## Tuning the mean nearest-neighbour distance of RbK5S6 (Amm2) by biaxial strain in the (100) plane

At what biaxial strain in the (100) plane is the mean nearest-neighbour distance of RbK5S6 (Amm2) equal to 2.652 Å, within 0.002 Å? We answer with PBE+D3 runs in SIESTA. The search is restricted to -4.5, -3, -1.5 and 0 %, since no other settings can be run.

At -1.5 %, the first run gives 2.673 Å. So far the result is too high, and stretching a crystal usually moves its atoms apart. This points to -4.5 %, which gives 2.651 Å. The result meets the target 2.652 Å within the tolerance, so no further run is needed. By interpolating between runs, the value 2.652 Å itself falls at about -4.36 %.